The question is which of 12 crystals with the Heusler structure has a maximum zone-centre phonon frequency without LO shift of 260 cm⁻¹, within 6 cm⁻¹. The maximum zone-centre phonon frequency without LO shift is calculated with HSE06 in the unnamed code, one candidate after the other. The following table gives the known volume per atom of the candidates. All values are from earlier calculations.

| candidate | volume per atom (Å³) |
|---|---|
| MnAlCu2 | 13.596 |
| Al2NiPt | 13.155 |
| FeCo2Pb | 14.413 |
| Ta2IrW | 16.305 |
| Al2CuIr | 13.372 |
| Al2NiRh | 12.556 |
| MgScCu2 | 16.489 |
| V2FeMo | 12.710 |
| Al2PtIr | 13.886 |
| LiCo2Ge | 10.478 |
| MnCo2Ge | 11.705 |
| V2FeW | 12.907 |

In earlier results for crystals with the Heusler structure, the volume per atom and the maximum zone-centre phonon frequency without LO shift mostly move in opposite directions. A larger volume per atom points to a lower maximum zone-centre phonon frequency without LO shift. This guides the search. The search begins with Al2NiPt, which gives 318 cm⁻¹. This is too high. So a crystal with a larger volume per atom is next: FeCo2Pb, with 14.413 Å³. It gives 189 cm⁻¹. The last two results give a linear estimate: a volume per atom of about 13.721 Å³. Of the candidates left, MnAlCu2 is closest, at 13.596 Å³. It gives 259 cm⁻¹. This is the crystal the search looked for.